Target: a Fermi velocity of 6.34 ×10⁵ m/s for Mo2C (CdI2 type), within 0.02 ×10⁵ m/s, reached by adjusting the biaxial strain in the (10-10) plane. Each run is a PBEsol calculation in Elk 10.4.9. A separate r2SCAN relaxation preceded these calculations. Runs are restricted to the settings -1.5, -0.75, 0, +0.75 and +1.5 %.

The search begins at 0 %, which gives 6.27 ×10⁵ m/s.

The result falls short of the target. To learn the direction, a second run is made at -0.75 %. It gives 6.35 ×10⁵ m/s. This result lies within the tolerance, so no further runs are needed. Total: two runs.